## Volume per atom of Li3N (P6/mmm) as a function of biaxial strain in the (0001) plane

This entry determines the biaxial strain in the (0001) plane at which Li3N (P6/mmm) attains a volume per atom of 11.08 Å³, within a tolerance of 0.04 Å³. The calculations use r2SCAN and were run in the unnamed plane-wave code. Only the settings -2, -1, 0, +1 and +2 % are accessible to calculation.

A first calculation at 0 % yields 10.88 Å³. At this stage the result is too low. It is known that stretching a crystal usually gives it more volume, and the search therefore moves to +2 %, where the value is 11.29 Å³. Drawing a straight line through the two most recent results, one expects the target at roughly +1.0 %. At +1 %, the nearest setting to this, the value is 11.08 Å³. This value lies within the tolerance, so no further runs are needed.